# Adjustment of the pressure for a chosen mean nearest-neighbour distance of NbCl4 (C2/m)

The question here is at which pressure the mean nearest-neighbour distance of NbCl4 (C2/m) reaches 2.3941 Å, within 0.0005 Å. I answered it with optB88-vdW calculations in SIESTA 5.4.2. Only a fixed set of settings could be run, namely 0, 0.5, 1 and 2 GPa.

At 0 GPa, the first calculation yielded 2.3966 Å. It is known that pressure usually brings the atoms closer together. Because the current value was too high, this pointed to 0.5 GPa as the next setting, and the run there gave 2.3940 Å. This falls within the tolerance, and the search was complete. Interpolating between the runs, exactly 2.3941 Å would be reached at about 0.481 GPa.